Adjusting biaxial strain in the (0001) plane to reach a target mean nearest-neighbour distance for MgCd2S3 (P3m1)

At which biaxial strain in the (0001) plane does the mean nearest-neighbour distance of MgCd2S3 (P3m1) reach 2.517 Å, within 0.001 Å? I answer this with PET-OMat-S calculations in UPET 0.3.1. Runs are possible at 0, +1.2, +2.4 and +3.6 %, and at no settings outside this list.

At +1.2 %, the first calculation yields 2.527 Å. At this point the result was too high. It is known that stretching a crystal usually moves its atoms apart, so the next run used 0 % and gave 2.517 Å. This result is close enough to the target of 2.517 Å, and I end the search after two runs.